**Search over strain along [001] under uniaxial stress for a given transverse strain in ZrHfO4 (P-4m2)**

At which strain along [001] under uniaxial stress does the transverse strain of ZrHfO4 (P-4m2) reach −0.06 %, within 0.02 %? This is answered with SevenNet-l3i5 calculations in SevenNet. The accessible settings are limited to -1.6, -0.8, +0.8 and +1.6 %, and no intermediate values can be run.

A first run at −1.6 % yields 0.16 %.

Physically, a crystal that is stretched in one direction usually shrinks across it. The value so far being too high, the next run uses −0.8 % and produces 0.08 %.

Using a straight line through the last two runs, the estimate is about +0.60 %. The nearest setting, +0.8 %, yields −0.07 %.

With −0.07 %, the run at +0.8 % meets the target. In total, three runs were made.